The question is at which biaxial strain in the (0001) plane the volume per atom of SiGe5C2 (R3m) reaches 17.549 Å³, to within 0.050 Å³. Calculations with SIESTA 5.4.2 at the AM05 level are used to answer it. Calculations are, however, available only at -2, -1, 0, +1 and +2 %, so the answer must be drawn from these settings alone.

The calculation at +1 % returns 17.284 Å³.

Because stretching a crystal usually gives it more volume, a value that is too low indicates which side of the range to explore. The next run, at +2 %, yields 17.569 Å³.

The result lies within the tolerance, so no further runs are needed.